Here the question is at which share of Br replaced by Cl the mean nearest-neighbour distance of CsRbSnBr6 (F-43m) comes to 2.8293 Å (within 0.0100 Å). Calculations with SevenNet-0 in SevenNet provide the answer. Runs are available at 0, 33.3, 66.7, 83.3 and 100 % and at no other settings.

A first run at 100 % returns 2.7603 Å.

Because the first run was already at a limit of the range and came out too low, the remaining choices all fall on one side. 66.7 % was next in line and produced 2.8100 Å.

The last step went the right way but not far enough, so we continued to 33.3 %. This gives 2.8646 Å.

The search ends without a match. Settings 33.3 % and 66.7 % are neighbours, and their results bracket the target of 2.8293 Å without either falling within the tolerance. The closest is 66.7 %, with 2.8100 Å. Interpolating linearly between them puts the target at roughly 55 %.